### Target ionisation energy among films with (110) faces

The aim is to find, among 12 films with (110) faces, a crystal whose ionisation energy is 6.0 eV within 0.2 eV. Each candidate is calculated in turn with PBEsol in the unnamed code.

Earlier calculations provide the mean nearest-neighbour distance for every candidate. The following table collects these values.

| candidate | crystal structure | film | mean nearest-neighbour distance (Å) |
|---|---|---|---|
| Be5Sn5Sb4P6(110) | – | 10 Å, Sb at the surface | 2.2781 |
| GaAlSb2(110) | I-42d | 4.3 Å | 2.6098 |
| ZnMoO4(110) | P2/c | 7.2 Å | 1.8052 |
| MgTa2O6(110) | Pmn2_1 | 8.9 Å | 1.8734 |
| KF(110) | rock salt | 3.8 Å | 2.4558 |
| SnPb4Se5(110) | I4/mmm | 12.1 Å | 2.8330 |
| HfNF(110) | half-Heusler | 5.4 Å | 2.1549 |
| CsCl(110) | CsCl type | 8.6 Å | 3.4833 |
| PbSe(110) | rock salt | 8.7 Å | 2.8544 |
| Sr2MgSb2(110) | Cmc2_1 | 9.2 Å | 2.9537 |
| GaAlN2(110) | – | 8 Å, Al at the surface | 2.0416 |
| ZnO(110) | P4_2/mnm | 13.7 Å | 1.9093 |

Earlier results for films with (110) faces show that those with a larger mean nearest-neighbour distance mostly have a lower ionisation energy. This guides the choice among the candidates. The first candidate is HfNF(110), with an ionisation energy of 5.0 eV. This result is too low, so the next candidate should have a smaller mean nearest-neighbour distance. It is MgTa2O6(110), with a mean nearest-neighbour distance of 1.8734 Å, and gives 8.3 eV. The last two results, joined by a straight line, point to a mean nearest-neighbour distance of about 2.0696 Å. GaAlN2(110) is nearest among those left (2.0416 Å) and gives 4.4 eV. A linear estimate from the last two results places the target near a mean nearest-neighbour distance of 1.9726 Å. The closest remaining candidate is ZnO(110), at 1.9093 Å, which gives 6.0 eV. This value is within the tolerance. The search ends with this crystal, after four runs.